To find which of 13 crystals that contain boron had a minimum direct gap of 9.0 eV (tolerance 0.1 eV), I calculated the minimum direct gap candidate by candidate using GPAW 26.7.0 with SCAN.

For each candidate, the mean nearest-neighbour distance from earlier calculations is shown in the table.

| candidate | structure | mean nearest-neighbour distance (Å) |
|---|---|---|
| GaBP2 | P3m1 | 2.0850 |
| B2CS | I-42d | 1.7225 |
| InBN2 | P3m1 | 1.6992 |
| Al3BSb2As2 | Pmm2 | 2.4197 |
| BN | wurtzite | 1.5573 |
| BP | zinc blende | 1.9614 |
| InB3P4 | P-43m | 2.0961 |
| ScBN2 | P3m1 | 1.6862 |
| B2SbAs | P-4m2 | 2.1427 |
| BAs | zinc blende | 2.0678 |
| BP | wurtzite | 1.9553 |
| GaBAsP | Pmm2 | 2.1491 |
| B2Te5 | I4/m | 2.3804 |

For crystals that contain boron, a larger mean nearest-neighbour distance had mostly gone with a smaller minimum direct gap in earlier results. I chose candidates with that in mind.

I started with B2Te5, which gave 1.2 eV. The result fell short, so the next pick was BN, which has a smaller mean nearest-neighbour distance (1.5573 Å). That gave 9.0 eV. The result was within the tolerance, so the search among the crystals ended here after two runs.